I tried to determine the strain along [0001] under uniaxial stress at which WMo3N4 (P-3m1) reaches a volume per atom of 9.95 Å³, allowing a deviation of 0.01 Å³. All runs were done with r2SCAN in VASP 6.6.1. Runs were possible only at -2.25, -1.5, -0.75 and 0 %, so I had to choose from these values.

I began with a run at 0 %, which gave 10.06 Å³. The value so far was too high. Since stretching a crystal usually gives it more volume, I moved to -0.75 %, which gave 10.02 Å³. I drew a straight line through my last two results, which crosses the target near -2.06 %. The nearest setting available was -2.25 %, giving 9.95 Å³. Since this lies within the tolerance, I took it as the final result and stopped.